Finding the share of Zr replaced by Hf at which Zr2Ga (I4/mcm) reaches a target volume per atom

Calculations with PBEsol in Quantum ESPRESSO are used to find the share of Zr replaced by Hf at which the volume per atom of Zr2Ga (I4/mcm) equals 19.548 Å³ to within 0.030 Å³. Within this work, runs are possible at 0, 25, 50, 75 and 100 % and at no other settings.

At 0 %, the first run yields 19.662 Å³. A value that is too high at an end of the range leaves just one direction to go. So the search moves to 50 %. This run gives 19.412 Å³. Drawing a straight line through the last two results puts the target at about 23 %, so the next run is at 25 %, the nearest setting available. It gives 19.545 Å³. The tolerance is satisfied at this point, which concludes the search.